### Setting the effective electron mass of MoTe2 (P6_3/mmc) through the biaxial strain in the (0001) plane

This section finds the biaxial strain in the (0001) plane that gives MoTe2 (P6_3/mmc) an effective electron mass of 0.442 mₑ. The tolerance is 0.005 mₑ. rev-vdW-DF2 calculations in VASP 6.6.1 are used. Calculations can be done at -1.5, -0.75, 0, +0.75 and +1.5 % only.

First run: +0.75 %, giving 0.513 mₑ. The value is too high, and the direction is not yet known. A run at 0 % gives 0.489 mₑ. A linear estimate from the last two runs puts the target near -1.47 %. We run at -1.5 %, the closest setting, and get 0.442 mₑ. At -1.5 %, the result of 0.442 mₑ lies within tolerance of the target. The search ends here.